Which biaxial strain in the (0001) plane gives Sb2Te3 (R-3m) the wanted in-plane stress

At which biaxial strain in the (0001) plane does the in-plane stress of Sb2Te3 (R-3m) come to -0.7 GPa, within 0.1 GPa? This was answered with PET-MAD-S 1.6+D3(BJ) calculations in UPET. Runs were possible only at -2, -1, +1 and +2 %.

A first calculation at +1 % returned 0.6 GPa. The last value came out too high. As more stretching needs more tensile stress, the appropriate side was clear, and -1 % produced -0.6 GPa. This was close enough to -0.7 GPa to end the search. In total it took two runs.